We look for the biaxial strain in the (100) plane that brings the maximum atomic spin moment of SrCaRu2O6 (I-42m) to 1.071 μB, allowing a deviation of 0.005 μB. Each run uses PBE in Quantum ESPRESSO. The available settings are -1.5, 0, +1.5 and +3 %, and no other values can be run.

At 0 %, the first calculation gives 1.056 μB. Since the result is too low and one point alone does not give a direction, a second run follows at -1.5 %. The result is 0.984 μB. The value moved away from the target. We therefore turn around and calculate at +3 %, which gives 1.100 μB. From a straight line through the two latest points, the target should be near +1.9 %. At +1.5 %, the nearest possible setting, we get 1.081 μB. Between the neighbouring settings 0 % and +1.5 % the result passes the target of 1.071 μB, but neither of them lands within the tolerance. Of the two, +1.5 % comes closest, giving 1.081 μB. Drawing a straight line between the two results, the target would be reached at about +0.9 %.